Which of 10 crystals that contain bismuth has a maximum zone-centre phonon frequency without LO shift of 600 cm⁻¹, to within 20 cm⁻¹? To answer this, candidates are calculated one after another with vdW-DF-C09, using SIESTA. The volume per atom of each candidate is known from earlier calculations and is listed below.

```
candidate    structure  volume per atom (Å³)
BiAs               R3m                 28.13
GaBi       zinc blende                 32.60
PdBi2           I4/mmm                 24.60
Mg3Bi2           P-3m1                 28.18
BiSbTe3            R3m                 33.56
AgBiCl4           C2/m                 26.33
ZnNiBi2          P-3m1                 21.55
Bi2Te3            R-3m                 34.47
TaPb2BiO6         Pmna                 15.24
Li3Bi         P6_3/mmc                 21.25
```

For crystals that contain bismuth, a larger volume per atom has mostly been accompanied by a lower maximum zone-centre phonon frequency without LO shift in earlier results. This relation is used to direct the search. The search started from Mg3Bi2, for which the calculated maximum zone-centre phonon frequency without LO shift is 232 cm⁻¹. The result lies below the target. Accordingly, Li3Bi was selected, whose volume per atom of 21.25 Å³ is smaller. Its calculation yielded 414 cm⁻¹. A linear estimate from the last two results suggests a volume per atom of roughly 14.17 Å³. The closest remaining candidate is TaPb2BiO6, with 15.24 Å³, whose calculation yielded 744 cm⁻¹. The search is complete, and it has not produced a match. Taking the results to date and the guiding rule into account, the volume per atom of the wanted crystal should be between 15.24 Å³ and 21.25 Å³. The untried candidates do not include any with a value in that interval. The closest result obtained was 744 cm⁻¹, for TaPb2BiO6.